Which of 12 crystals that contain gallium has a minimum direct gap of 1.392 eV, within 0.200 eV? The minimum direct gap is calculated with HSE06@PBE in GPAW for one candidate at a time. The crystal structures used in these calculations had previously been relaxed with PBEsol.

Each candidate's mean atomic mass is known in advance and appears in the following table.

```
candidate	mean atomic mass (u)
Al3Ga2As3P2 (Cm)	50.71
AlGa2In2N5 (Imm2)	46.61
Al4GaIn3O12 (R3)	35.70
Al3Ga3WO12 (R3)	35.05
GaInBP3 (P3m1)	48.05
Al2Ga2SbAs3 (Pm)	67.49
Ga2HgS4 (I-4)	66.90
AlGaO3 (R3c)	28.94
AlGa3P4 (Pmm2)	45.01
YGaO3 (C2/m)	41.33
Ga5Sb4P (I-4)	86.66
Al2GaB2N5 (Cm)	21.53
```

Among crystals that contain gallium, a higher mean atomic mass mostly goes with a smaller value of minimum direct gap, according to earlier results. The search makes use of this.

The first candidate is AlGa3P4, with a minimum direct gap of 2.281 eV. Because the result is too high, Al3Ga2As3P2 is calculated next. Its mean atomic mass of 50.71 u is higher, and it yields 2.541 eV. The result for Al3Ga2As3P2 moved away from the target, against the rule of thumb, so the mean atomic mass does not account for everything. The search continues. To bring the value down, the next candidate is Ga2HgS4, with a higher mean atomic mass of 66.90 u. Its result is 2.680 eV. Against the rule of thumb, the result for Ga2HgS4 lies further from the target. The mean atomic mass alone does not determine the outcome, so the search proceeds. To bring the value down, the next candidate is Ga5Sb4P, with a higher mean atomic mass of 86.66 u. Its result is 1.020 eV. This result is too low, so the next candidate has a lower mean atomic mass: Al2Ga2SbAs3, with 67.49 u. It gives 1.263 eV. The crystal therefore meets the requirement, and no further candidate is examined.